Using PBE in VASP, the maximum atomic spin moment of FeAs (Pnma) is calculated at several values of the pressure until it comes to 0.958 μB, within 0.020 μB. Only the following settings can be run: 0, 5, 10 and 20 GPa.

The first run, at 10 GPa, gives 0.915 μB. The value is below the target. With a single point the direction is not yet known, so we try 20 GPa next and get 0.782 μB. From the last two results, a straight line meets the target at roughly 6.8 GPa. The run at 5 GPa, the closest available, gives 1.013 μB. No available setting meets the tolerance. The target 0.958 μB falls between the results of the neighbouring settings 5 GPa and 10 GPa. Of these, 10 GPa comes closest, at 0.915 μB. Drawing a straight line between the two results, the target would be reached at about 7.8 GPa.